**A target surface energy among films that contain silver**

This search goes through 12 films that contain silver to find one with a surface energy of 1.106 J/m², within 0.030 J/m². Candidates are calculated one by one with EAM, using LAMMPS. Before choosing, we collect what is already known. Earlier calculations provide the mean nearest-neighbour distance for each candidate:

```
candidate       crystal structure    film  mean nearest-neighbour distance (Å)
AgW3(010)                    Cmmm   8.8 Å                                 2.73
Ni2AgAu(010)                 C2/m   8.3 Å                                 2.57
AlAg3(100)                   Pmmn   4.6 Å                                 2.79
Ag2Au7(0001)                P-31m  14.2 Å                                 2.82
AgAu2Pt3(010)                Amm2   5.5 Å                                 2.62
AlCoAgPt(110)               F-43m   4.3 Å                                 2.60
Al5Ag(100)                   C2/m  21.2 Å                                 2.84
TaCo2Ag(110)              Heusler   6.4 Å                                 2.56
Co3Ag(100)                 I4/mmm   3.7 Å                                 2.52
Al3Ag(010)                   C2/m   7.4 Å                                 2.77
CoCu2Ag(11-20)               P3m1   5.2 Å                                 2.50
Ag2Pd(100)                   C2/m  16.9 Å                                 2.77
```

Earlier results for films that contain silver show that those with a larger mean nearest-neighbour distance mostly have a lower surface energy. This rule guides the choice of the next candidate. The first calculation is for AlCoAgPt(110) and gives 1.233 J/m². This is too high, so the next candidate should have a larger mean nearest-neighbour distance. We take AgAu2Pt3(010), whose mean nearest-neighbour distance is 2.62 Å. It gives 1.690 J/m². For AgAu2Pt3(010), the value went the wrong way, contrary to the rule of thumb. This shows that the mean nearest-neighbour distance is not the only factor. We continue. To lower the result, we choose a larger mean nearest-neighbour distance. The candidate Al5Ag(100) (2.84 Å) gives 0.980 J/m². Linear estimate from the last two results: mean nearest-neighbour distance about 2.80 Å. The nearest remaining candidate, AlAg3(100) at 2.79 Å, gives 0.944 J/m². Against the expected tendency, AlAg3(100) moved the result away from the target. The mean nearest-neighbour distance alone does not determine the outcome. The search goes on. To raise the result, we choose a smaller mean nearest-neighbour distance. The candidate AgW3(010) (2.73 Å) gives 2.033 J/m². The value exceeds the target, so a crystal with a larger mean nearest-neighbour distance comes next. For Al3Ag(010), with 2.77 Å, the result is 1.099 J/m². This result is within the tolerance, so this is the crystal being sought.